Finding a wanted shear modulus among crystals that contain arsenic

I sought, among 10 crystals that contain arsenic, a crystal with a shear modulus of 33.13 GPa within 0.60 GPa. The shear modulus was computed with PET-MAD-S 1.6+D3(BJ) in UPET, one candidate at a time.

From earlier calculations, the mean nearest-neighbour distance of each candidate is already known. I list these values in the following table.

| candidate | structure | mean nearest-neighbour distance (Å) |
|---|---|---|
| In4SbAs3 | Amm2 | 2.65 |
| Al6SbAsP4 | Cm | 2.39 |
| AlGa4Sb3AsP | Cm | 2.49 |
| Al2GaIn2As5 | Pm | 2.48 |
| AlBAsN | P-6m2 | 1.87 |
| Al3Ga2As5 | R3m | 2.44 |
| CaMgZn4As4 | P2/m | 2.56 |
| Al3In3As2P4 | Cm | 2.43 |
| Ga3In3Sb2As2P2 | Pmm2 | 2.51 |
| In6SbAsP4 | Cm | 2.57 |

Earlier results for crystals that contain arsenic show that those with a larger mean nearest-neighbour distance mostly have a lower shear modulus. I use this to guide the choice of the next candidate.

1. A first calculation, for In6SbAsP4, gives 26.89 GPa.
2. The result is below the target. Moving to a smaller mean nearest-neighbour distance, I took Al6SbAsP4, at 2.39 Å, which gives 42.07 GPa.
3. Too high. The next choice is therefore CaMgZn4As4, with a larger mean nearest-neighbour distance of 2.56 Å. Its result is 32.66 GPa.

This is the crystal I was looking for, so the search ends here, after three runs.